The task: find the pressure at which Y2C (R-3m) has a volume per atom of 20.48 Å³, give or take 0.10 Å³. Calculations with PET-OMAD-S, run in UPET, will answer it. Before you choose, check which settings are available. The calculations exist only for 0, 1.5, 3, 4.5 and 6 GPa.

Our first try is at 1.5 GPa, and it gives 21.60 Å³. So far the value is too high. Since pressure lowers the volume per atom, the next setting should lie on the side this points to, so we try 3 GPa. It gives 21.03 Å³. Next, we draw a straight line through the last two points. It meets the target near 4.4 GPa, so we run at 4.5 GPa, the closest setting, and get 20.54 Å³. That is within the tolerance, so 4.5 GPa is the answer, with 20.54 Å³ after three runs.